Target: minimum direct gap = 1.157 eV ± 0.060 eV. Candidates: 13 crystals that contain tungsten. Method: r2SCAN+rVV10 in VASP, one candidate per run.

Known formation energy of the candidates (earlier calculations):

```
candidate,formation energy (eV/atom)
WTeSe (P6_3mc),-0.315
W3MoO8 (P-6m2),-2.087
WMo3Se8 (Pmm2),-0.716
W4Te5S3 (Cm),-0.382
WMo2Te4Se2 (P3m1),-0.363
WMo3S8 (Pmm2),-1.039
WSnO5 (I4mm),-1.862
W2TeS3 (P3m1),-0.691
WMoTe4 (Cm),-0.188
W3MoSe8 (P-6m2),-0.643
W2Te3Se (P3m1),-0.188
W4TeSe5S2 (P3m1),-0.599
WGeO4 (P2/c),-1.887
```

Rule from earlier results, limited to crystals that contain tungsten: a higher formation energy mostly goes with a smaller minimum direct gap. This rule guides the choice.

The first candidate is WTeSe, with a minimum direct gap of 1.382 eV.

The result exceeds the target. The next candidate has a higher formation energy: WMoTe4 (−0.188 eV/atom), giving 1.138 eV.

This is the crystal sought. The search is complete after two runs.